The aim here is a volume per atom of 16.547 Å³ for Si2SnO6 (C222), accurate to 0.040 Å³, and the setting to vary is the biaxial strain in the (100) plane. All runs use rigid-ion Morse in LAMMPS. The calculations are limited to a fixed set of settings, namely -1.5, 0, +1.5 and +3 %, and no values in between are available.

The first calculation is done at 0 %. It gives 16.809 Å³.

The value so far is too high. Since stretching a crystal usually gives it more volume, the next setting should lie on the side this indicates, and so we take -1.5 %, which gives 16.561 Å³.

This result is within the tolerance, so the search is finished.